# Tuning the film height of GeSb2Te4 (single layer) by strain along the line at right angles to a shortest lattice vector under uniaxial stress

The aim was to find the strain along the line at right angles to a shortest lattice vector under uniaxial stress at which the film height of GeSb2Te4 (single layer) reached 11.200 Å, within 0.004 Å. This was done with rSCAN calculations in VASP. Runs were possible at -1, -0.5, 0, +0.5 and +1 % and at no intermediate or further settings.

Starting at 0 %, the first result was 11.127 Å. The value was too low. Since one run alone did not show which way to go, a second run followed at +0.5 %, giving 11.125 Å. Since the last step had led away from the target, the search turned to the other side, to -1 %, which gave 11.199 Å. Since this fell within the tolerance, the search stopped after three runs.